### Selecting from crystals of space group R3m by mean nearest-neighbour distance

Which of the 11 crystals of space group R3m reaches a mean nearest-neighbour distance of 2.4411 Å, within 0.0200 Å, follows from calculations with PBE+D3(BJ) in CP2K, run for one candidate at a time.

Below, the table shows the mean atomic mass of each candidate, available beforehand.

| candidate | mean atomic mass (u) |
|---|---|
| Al5SbAs2P2 | 47 |
| BaSnNCl | 76 |
| Ga2AsP | 61 |
| GaAlSb2 | 85 |
| GeSnCO | 55 |
| Al2AsP | 40 |
| In2AsP | 84 |
| GaInP2 | 62 |
| Ga2SbP | 73 |
| Ga2PN | 46 |
| GaAuTeS | 107 |

Among crystals of space group R3m, a higher mean atomic mass mostly goes with a larger mean nearest-neighbour distance, according to earlier results. The search uses this to choose candidates. The first result, for GaAlSb2, is 2.6648 Å. That is too high, so the next candidate has a lower mean atomic mass: GaInP2, with a mean atomic mass of 62 u. It gives 2.4127 Å. The value is too low, so Ga2SbP, with a higher mean atomic mass of 73 u, comes next and gives 2.4417 Å. This crystal is the one the search looks for, so the search stops here.